**How the thickness of a film with (111) faces controls the mean nearest-neighbour distance of Rh (fcc)**

Calculations with PBEsol in GPAW are used to find a thickness of a film with (111) faces for Rh (fcc). At that setting, the mean nearest-neighbour distance should equal 2.6498 Å within 0.0020 Å. Runs are possible at 4.4, 6.5, 8.7 and 10.9 Å, and at no other setting.

The search starts at 4.4 Å, which gives 2.6192 Å.

The value from the first run is too low. That run used the outermost setting, so nothing lies further in that direction. We therefore turn to 8.7 Å, and obtain 2.6508 Å.

This lies within the tolerance of the target, so the search ends.